We sought the share of N replaced by P at which Zr3HfN4 (Cmmm) had a lattice parameter c of 3.24 Å, within 0.01 Å, and answered the question with PBEsol in VASP. Calculations could be performed at 0, 6.25, 12.5 and 25 %, and at these settings alone.

Starting at 0 %, the calculation gave 3.21 Å. The opening run sat at the limit of the available settings and fell short of the target. With every remaining setting lying on one side, 6.25 % followed and gave 3.24 Å. It fell within the tolerance, so the search stopped at this point.